This work finds, by PBEsol calculations with VASP, the biaxial strain in the (111) plane for which the in-plane stress of Ba2YNbO6 (Fm-3m) equals 4.5 GPa to within 0.5 GPa. Within this study, simulations are restricted to -2, -1, +1 and +2 %.

A first calculation at −2 % returns −5.1 GPa. Because more stretching needs more tensile stress, a result that is too low points to −1 % as the next setting. This run gives −2.5 GPa. Linear estimation from the last two points suggests about +1.7 %, so +2 % is run next, yielding 4.8 GPa. The result agrees with the target of 4.5 GPa within the tolerance, and the search is complete.